### The bulk modulus of ScInN2 (R3m) and the biaxial strain in the (0001) plane that delivers it

The question is simple: for which biaxial strain in the (0001) plane does the bulk modulus of ScInN2 (R3m) come to 129.5 GPa, within a margin of 1.0 GPa? Calculations with PBEsol in Quantum ESPRESSO supply the answer. The calculations can only be run at a fixed set of settings, however: -1.6, -0.8, 0, +0.8 and +1.6 %.

Starting at 0 %, we obtain 141.7 GPa.

Too high, then. Since one result says nothing about the direction of change, a further run follows at +0.8 %, producing 135.4 GPa.

A linear estimate from the last two runs points to roughly +1.55 %, so the next run is at +1.6 %, the nearest available, giving 129.1 GPa.

This falls within the tolerance of the target, and the search ends after three runs.